Which of these 11 crystals that contain cadmium has an effective electron mass of 0.205 mₑ, within 0.010 mₑ? I calculate the effective electron mass one candidate at a time, with r2SCAN+rVV10 in VASP. All structures had been relaxed with PBE first.

I start from the minimum direct gaps calculated earlier for each candidate.

```json
[
  {"candidate": "Cd2TeS", "structure": "Cm", "minimum direct gap (eV)": 0.8},
  {"candidate": "Cd2SiSnN4", "structure": "Pc", "minimum direct gap (eV)": 0.9},
  {"candidate": "Mg3CdTe3S", "structure": "Pmm2", "minimum direct gap (eV)": 1.9},
  {"candidate": "CdHgPCl", "structure": "Pmm2", "minimum direct gap (eV)": 1.5},
  {"candidate": "ZnCd2Te2Se", "structure": "P3m1", "minimum direct gap (eV)": 0.8},
  {"candidate": "BeCd2Te2Se", "structure": "P3m1", "minimum direct gap (eV)": 1.0},
  {"candidate": "CdSi2SnO7", "structure": "C2", "minimum direct gap (eV)": 3.3},
  {"candidate": "MgCd2Te2Se", "structure": "P3m1", "minimum direct gap (eV)": 0.9},
  {"candidate": "CdCO3", "structure": "R-3c", "minimum direct gap (eV)": 4.1},
  {"candidate": "CdPbSe2", "structure": "P3m1", "minimum direct gap (eV)": 1.8},
  {"candidate": "CdPb3Te3S", "structure": "Pmm2", "minimum direct gap (eV)": 1.0}
]
```

Earlier results for crystals that contain cadmium show that those with a larger minimum direct gap mostly have a larger effective electron mass. I use this to choose candidates.

First candidate: Cd2SiSnN4. Result: 0.148 mₑ.

That is below the target. Next is CdHgPCl, with a larger minimum direct gap of 1.5 eV. Result: 0.199 mₑ.

This crystal fits, which ends the search.